A crystal with a target mean nearest-neighbour distance among crystals of space group R-3m

The question is which of 11 crystals of space group R-3m has a mean nearest-neighbour distance within 0.0300 Å of 2.3085 Å. Calculations with PBEsol in VASP are made for one candidate after another. For all candidates, the mean atomic mass is known in advance. It is listed in the following table.

```
candidate  mean atomic mass (u)
Ti2CrWC4                  47.45
Ti3TaC4                   46.57
Al3Co2                    39.76
YScIn2N4                  52.44
ScAuS2                    76.51
TiNiSi4                   36.48
NbPt                     143.99
W2Mo3                    131.11
Bi4Te2Se                 167.16
Y2In3N5                   59.23
YSc2In2N5                 47.85
```

Within crystals of space group R-3m, earlier results show a trend. Those whose mean atomic mass is higher mostly have a mean nearest-neighbour distance that is larger. This trend guides which candidate is taken next.

Beginning with W2Mo3, the calculated mean nearest-neighbour distance is 2.6915 Å. The result is above the target. The next candidate, ScAuS2, has a lower mean atomic mass of 76.51 u and gives 2.3416 Å. A straight line through the last two results puts the target at a mean atomic mass of about 71.34 u. Of the crystals left, Y2In3N5 comes nearest (59.23 u) and gives 2.3640 Å. The result for Y2In3N5 runs against the expected trend. Thus the mean atomic mass is not the only factor. Since the result is too high, YScIn2N4 is chosen next for its lower mean atomic mass of 52.44 u. It yields 2.3143 Å. The result meets the target of 2.3085 Å within the tolerance. This crystal is the one sought, and the search ends after four runs.